### Finding a crystal with a chosen formation energy among crystals that contain indium

We have 15 crystals that contain indium, and we want to find one with a formation energy of −1.87 eV/atom, within 0.09 eV/atom. The formation energy is calculated with PBEsol in SIESTA 5.4.2, one candidate at a time.

The following table gives one value per candidate: its mean nearest-neighbour distance, as found in earlier calculations.

```
candidate   structure  mean nearest-neighbour distance (Å)
InAu3           Fm-3m                                2.875
In4As3P          Pmm2                                2.606
In6P5N           C222                                2.416
AlGaInN3         P3m1                                1.959
In3AsP2          P3m1                                2.575
In8CuAu          C222                                2.757
ZnIn2GeO6        I4/m                                1.960
YSc4InN6         P4mm                                2.217
GaIn3As2N2       Fmm2                                2.217
ScInCdO4          R3m                                2.113
InTlSeS        P4/mmm                                2.899
Li4InAuSn2       R-3m                                2.744
ScInO3            R3c                                2.076
GaInO3           C2/m                                1.919
GaIn3Cd2O8       R-3m                                2.110
```

Let us use what is already known about crystals that contain indium. For these crystals, earlier results show that a larger mean nearest-neighbour distance mostly comes with a higher formation energy, and this helps us decide which candidate to try.

We begin the search with GaIn3As2N2. The result is −0.04 eV/atom.

Since the value exceeds the target, the next candidate should have a smaller mean nearest-neighbour distance. The calculation for GaInO3, whose mean nearest-neighbour distance is 1.919 Å, gives −1.78 eV/atom.

This falls within the tolerance, so the search is complete after two runs, and this crystal is our answer.